Among 11 crystals of space group C2/m, a crystal with a formation energy of -1.33 eV/atom (tolerance 0.10 eV/atom) is sought. Candidates are calculated one after the other with r2SCAN using VASP. Values of the mean nearest-neighbour distance are available for all candidates from earlier calculations. They are set out in the following table.

```json
[
  {"candidate": "HfTi3S8", "mean nearest-neighbour distance (Å)": 2.3957},
  {"candidate": "NaCu7O4", "mean nearest-neighbour distance (Å)": 1.8619},
  {"candidate": "Hf3CN2", "mean nearest-neighbour distance (Å)": 2.2534},
  {"candidate": "Ta2Mo3", "mean nearest-neighbour distance (Å)": 2.7134},
  {"candidate": "GeSn4PbTe6", "mean nearest-neighbour distance (Å)": 3.1119},
  {"candidate": "Sc4GeO8", "mean nearest-neighbour distance (Å)": 1.9725},
  {"candidate": "Ca2LuRuO6", "mean nearest-neighbour distance (Å)": 2.0534},
  {"candidate": "ScInO3", "mean nearest-neighbour distance (Å)": 2.0568},
  {"candidate": "CdCu2SnO4", "mean nearest-neighbour distance (Å)": 1.9184},
  {"candidate": "TiTa2W2C5", "mean nearest-neighbour distance (Å)": 2.1492},
  {"candidate": "GaBiTe3", "mean nearest-neighbour distance (Å)": 2.8725}
]
```

The choice is guided by earlier results for crystals of space group C2/m, in which the formation energy is mostly higher where the mean nearest-neighbour distance is larger. The first crystal calculated is Ca2LuRuO6, with a formation energy of -2.75 eV/atom. As the value lies below the target, HfTi3S8 is selected, having a larger mean nearest-neighbour distance of 2.3957 Å. It gives -1.47 eV/atom. Too low a value calls for a larger mean nearest-neighbour distance, and Ta2Mo3, with 2.7134 Å, is calculated next, yielding -0.11 eV/atom. On the basis of the results obtained and the rule by which the search was guided, the wanted crystal is expected to have a mean nearest-neighbour distance between 2.3957 Å and 2.7134 Å. No untried candidate falls within this range, and the search is therefore closed without a match. The closest result, -1.47 eV/atom, was obtained for HfTi3S8.